Using VASP with PBEsol, runs at several settings were made to find the pressure at which the band gap of BPO4 (I-4) is 7.494 eV, within 0.020 eV. Only the settings 0, 4, 8 and 16 GPa were available for the runs.

At 8 GPa, the first calculation gives 7.661 eV.

Because the value is too high and the direction is not yet known, the next run was made at 4 GPa, and it gives 7.498 eV.

Since this result lies within the tolerance, the search was complete after two runs.